Adjustment of the mean nearest-neighbour distance of TbN (rock salt) by variation of the strain along [111] under uniaxial stress

The mean nearest-neighbour distance of TbN (rock salt) is to be brought to 2.4797 Å, within 0.0008 Å, by choice of the strain along [111] under uniaxial stress. Runs at several settings are calculated with PET-OMat-S in UPET. No settings other than -1.6, -0.8, 0, +0.8 and +1.6 % are accessible for the runs.

The first run is made at 0 %, and 2.4715 Å is obtained.

It is known that stretching a crystal usually moves its atoms apart. With the current value too low, the search was therefore moved to +1.6 %, which gave 2.4797 Å. This result is accepted, as it falls within the tolerance of the target. The search required two runs.